We ask at which pressure the mean nearest-neighbour distance of GeSnO4 (Cmmm) reaches 1.902 Å within 0.001 Å, and answer this with rigid-ion Morse calculations in LAMMPS. We compute this quantity only at 0, 2.5, 5 and 7.5 GPa.

The first run, at 0 GPa, gives 1.914 Å. The value so far is too high. Since pressure usually brings the atoms closer together, the next run uses 5 GPa, which gives 1.902 Å. This run satisfies the tolerance and completes the search.